Task: find the share of Hg replaced by Pb at which HgS (zinc blende) has a mean nearest-neighbour distance of 2.5715 Å, within 0.0100 Å. The runs use r2SCAN in the unnamed code. The available settings are 0, 25, 50, 75 and 100 %, and no others.

Start at 25 %. The result is 2.6121 Å.

The result is too high. To find which way to go, the next run is at 50 %. It gives 2.6516 Å.

The value moved away from the target. We turn around and run at 0 %. It gives 2.5672 Å.

This is within the tolerance of the target value. We stop here after three runs.

By interpolation, the exact value of 2.5715 Å lies at about 2.4 %.

For reference, the table below shows each run in turn.

| share replaced (%) | mean nearest-neighbour distance (Å) |
|---|---|
| 25 | 2.6121 |
| 50 | 2.6516 |
| 0 | 2.5672 |